# Matching a wanted density among crystals that contain lutetium

This section looks for one among 15 crystals that contain lutetium with a density of 6.75 g/cm³, within 0.20 g/cm³. Candidates are calculated one at a time with LDA in the unnamed plane-wave code.

The following table gives the mean atomic mass of every candidate. This property is known in advance.

```json
[
  {"candidate": "LuAl2BiO6", "structure": "P4/mmm", "mean atomic mass (u)": 53.39},
  {"candidate": "LuTi2BiO6", "structure": "P4/mmm", "mean atomic mass (u)": 57.57},
  {"candidate": "LuRu3C", "structure": "Pm-3m", "mean atomic mass (u)": 98.04},
  {"candidate": "Lu3GaInN5", "structure": "R3m", "mean atomic mass (u)": 77.95},
  {"candidate": "Lu3GaO6", "structure": "R3", "mean atomic mass (u)": 69.06},
  {"candidate": "La3LuO6", "structure": "Cm", "mean atomic mass (u)": 68.77},
  {"candidate": "Lu2GaP3", "structure": "P-6m2", "mean atomic mass (u)": 85.43},
  {"candidate": "LuNbSiGeO8", "structure": "I-4m2", "mean atomic mass (u)": 41.38},
  {"candidate": "LuTaO4", "structure": "Pc", "mean atomic mass (u)": 69.99},
  {"candidate": "LaLuAl2O6", "structure": "P4/mmm", "mean atomic mass (u)": 46.38},
  {"candidate": "LuScO3", "structure": "R-3c", "mean atomic mass (u)": 53.58},
  {"candidate": "LuTa2InO8", "structure": "P2", "mean atomic mass (u)": 64.97},
  {"candidate": "LuYAl2O6", "structure": "I-42m", "mean atomic mass (u)": 41.38},
  {"candidate": "LuTaO4", "structure": "P-4m2", "mean atomic mass (u)": 69.99},
  {"candidate": "LuScAl2O6", "structure": "I-42m", "mean atomic mass (u)": 36.99}
]
```

Among crystals that contain lutetium, the mean atomic mass and the density mostly rise together. So a higher mean atomic mass points to a higher density. This guides the next choice.

1. Lu2GaP3 is the first candidate. Its density is 7.51 g/cm³.
2. Since this is too high, Lu3GaInN5 is chosen next. Its mean atomic mass, 77.95 u, is lower. It gives 10.88 g/cm³.
3. The value for Lu3GaInN5 does not follow the rule of thumb. It moved away from the target. Other factors besides the mean atomic mass matter. The search continues. To bring the value down, I go to a crystal with a lower mean atomic mass: LuScAl2O6 (36.99 u). It gives 6.64 g/cm³.

That matches the target. No further crystal needs to be checked.